Task: find which of 13 niobium-doped crystals has a maximum gap near the Fermi level of 4.296 eV, within 0.100 eV. The maximum gap near the Fermi level is calculated for one candidate at a time with r2SCAN+D3(BJ) in the unnamed code. Starting point: distance to the site's neighbours per candidate, from earlier calculations.

```
candidate  crystal structure                      defect  mean distance to neighbours (Å)
ZrTiS4                 P-3m1  Nb-doped, cell of 24 atoms                             2.47
Ba2ZrTiO6              Fm-3m  Nb-doped, cell of 40 atoms                             2.00
GeO2                  rutile  Nb-doped, cell of 24 atoms                             2.00
HfTiO4                 I-4m2  Nb-doped, cell of 30 atoms                             2.00
YTaO4                   C2/c  Nb-doped, cell of 24 atoms                             1.89
SiS2               CdI2 type  Nb-doped, cell of 27 atoms                             2.45
K3TaO8                 I-42m  Nb-doped, cell of 48 atoms                             2.03
HfS3                  P2_1/m  Nb-doped, cell of 48 atoms                             2.57
Zr3TiO8                I-42m  Nb-doped, cell of 48 atoms                             1.98
LiTaO3                   R3c  Nb-doped, cell of 40 atoms                             2.18
W2Se3S                  P3m1  Nb-doped, cell of 24 atoms                             2.51
WMoSeS3                 P3m1  Nb-doped, cell of 24 atoms                             2.45
MoSeS                 P6_3mc  Nb-doped, cell of 24 atoms                             2.50
```

Among niobium-doped crystals, a larger distance to the site's neighbours has mostly gone with a smaller maximum gap near the Fermi level in earlier results, and the search uses this to choose the next candidate.

First candidate: Nb-doped Zr3TiO8. Calculated maximum gap near the Fermi level: 3.177 eV. The result is too low. Nb-doped YTaO4, with a smaller distance to the site's neighbours (1.89 Å), follows and gives 4.255 eV. This is the crystal that was looked for, and the search ends.